Which of the crystals that contain indium has the wanted mean nearest-neighbour distance?

Which of 12 crystals that contain indium has a mean nearest-neighbour distance of 2.443 Å, within 0.020 Å? We calculate the mean nearest-neighbour distance with PET-OMat-S+D3(BJ) in UPET, one candidate at a time.

The table lists the mean atomic mass of each candidate, which we already know.

| candidate | structure | mean atomic mass (u) |
|---|---|---|
| GaInSe2 | P-3m1 | 86 |
| Ga2In2SbP3 | Amm2 | 73 |
| AlInO3 | P6_3/mmc | 38 |
| YGa2InN4 | Pmm2 | 50 |
| In6As5N | P31m | 90 |
| GaIn2N3 | Cmc2_1 | 57 |
| Al4GaInSb2As4 | Cm | 70 |
| InP | zinc blende | 73 |
| GaIn2P3 | P3m1 | 65 |
| Y3Al3In2N8 | Pm | 43 |
| ScInSiGeO7 | P1 | 34 |
| Al5In3Sb4As2P2 | Cm | 74 |

Earlier results on crystals that contain indium point to a trend: where the mean atomic mass is higher, the mean nearest-neighbour distance is mostly larger. This trend guides the choice.

For GaInSe2, our first candidate, the mean nearest-neighbour distance is 2.577 Å. That is too high, so we turn to a crystal with a lower mean atomic mass: Al5In3Sb4As2P2, with 74 u. It gives 2.516 Å. A linear estimate from the last two results points to a mean atomic mass of about 60 u. We take GaIn2N3, at 57 u the closest remaining candidate, and obtain 2.029 Å. A straight line through the last two results puts the target at a mean atomic mass of about 71 u. Of the candidates left, Al4GaInSb2As4 comes nearest (70 u), and it gives 2.503 Å. The last two results, on a straight line, place the target at a mean atomic mass near 68 u. GaIn2P3 lies closest with 65 u and gives 2.451 Å. With this crystal the search is complete after five runs, since it is the one we are looking for.